Calculations with PET-OMAD-S, performed in UPET 0.3.1, are used to determine the share of In replaced by Al at which the maximum zone-centre vibration frequency of Ga2In3P5 (I-4m2) equals 430 cm⁻¹ to within 6 cm⁻¹. Calculations are available only at the following settings: 0, 33.3, 66.7 and 100 %.

A first calculation is made at 0 % and returns 348 cm⁻¹.

The first run lay at the limit of the available settings, and its value is too low. Of the settings left, 66.7 % is taken next. The result is 452 cm⁻¹.

The target lies between the results at 0 % and 66.7 %, so the next run is made at 33.3 %, between the two. It gives 429 cm⁻¹.

The target of 430 cm⁻¹ is thereby met within the tolerance, and the search stops here.

All runs of this study are tabulated below in the order of their execution.

```
share replaced (%)  max. vibration at Γ (cm⁻¹)
0                                          348
66.7                                       452
33.3                                       429
```